The goal is a crystal with a mean nearest-neighbour distance of 2.6528 Å, within 0.0300 Å, from a pool of 11 crystals of four elements. Calculations with OFR2, run in VASP, check the candidates one by one. The following table lists the known mean atomic mass of each candidate.

```
candidate            mean atomic mass (u)
Ti3TaAl2N2 (P3m1)                   50.82
LiTa2AgO6 (R3)                      57.27
Ba2TiSnO6 (Fm-3m)                   53.72
TiGeN2O (Cc)                        32.90
Ti4PdPt3Ge4 (P-43m)                 97.80
Zr3Al3PdRh2 (P-62m)                 74.10
TaWSi2Ge2 (Amm2)                    94.37
HfTi2TaN4 (Pmm2)                    63.90
Ba2Al3InO8 (P3)                     42.74
Y2TaNbO8 (P2)                       48.30
HfTi2MoN4 (Pmm2)                    53.28
```

Among crystals of four elements, a higher mean atomic mass has mostly gone with a larger mean nearest-neighbour distance in earlier results, and the search uses this to pick candidates.

For TiGeN2O, the first candidate, the result is 1.8042 Å. The value falls short, which calls for a higher mean atomic mass. Next comes TaWSi2Ge2, with 94.37 u, and it yields 2.6692 Å. That matches the target of 2.6528 Å within the tolerance, so the search ends with this crystal.